For a set of 12 crystals of space group Cm, a candidate with an effective hole mass of 0.39 mₑ, within 0.07 mₑ, was sought. The calculations were performed with Quantum ESPRESSO 7.5 and rev-vdW-DF2, one candidate at a time.

Earlier calculations provide the band gap for every candidate. These values are given below.

```
candidate   band gap (eV)
GaInS2               1.29
In6TeSe2S3           0.33
Zr2Se3S              0.30
W3Se5S               0.94
As4Te3S3             0.37
AlB5N6               2.63
Ga2InSe3             0.33
BiSbTe2S             0.55
WMo3Te6Se2           0.67
Sn8Te5S3             0.51
ICl3F12              1.38
Al5In3Se8            1.15
```

Among crystals of space group Cm, a larger band gap has been found in earlier results to go mostly with a larger effective hole mass, and the selection was guided accordingly.

1. A value of 0.98 mₑ was obtained for the first candidate, AlB5N6.
2. The value being above the target, the next candidate was GaInS2, which has a smaller band gap (1.29 eV). It gave 0.39 mₑ.

Since this result lies within the tolerance, the search was concluded with this crystal.